### Target band gap among crystals of three elements

Which of 15 crystals of three elements has a band gap of 2.5 eV, within 0.3 eV? Candidates are calculated one at a time with PBE0 in the unnamed plane-wave code. The mean atomic mass is available for all candidates beforehand:

| candidate | mean atomic mass (u) |
|---|---|
| BaZrO3 (cubic perovskite) | 55.3 |
| BaSnO3 (cubic perovskite) | 60.8 |
| KMgF3 (cubic perovskite) | 24.1 |
| LiHS (Ama2) | 13.3 |
| Al2GaP3 (P3m1) | 36.1 |
| GaAlAs2 (R3m) | 61.6 |
| KNbO3 (Amm2) | 36.0 |
| NaGdSe2 (R-3m) | 84.5 |
| TlGaSe2 (C2/c) | 108.0 |
| BaLiF3 (cubic perovskite) | 40.3 |
| CsSnI3 (cubic perovskite) | 126.5 |
| Cs2SnI6 (Fm-3m) | 127.3 |
| TlAsS2 (P2_1/c) | 85.9 |
| Al2SbP (Pmc2_1) | 51.7 |
| ZnSnP2 (P-4m2) | 61.5 |

Among crystals of three elements, earlier results show that a higher mean atomic mass mostly goes with a smaller band gap. This guides the choice of candidates.

Starting with BaSnO3, the result is 3.4 eV. Since the value is too high, the next candidate is GaAlAs2, whose mean atomic mass is higher (61.6 u). Result: 2.3 eV. The search stops here, since this crystal matches 2.5 eV.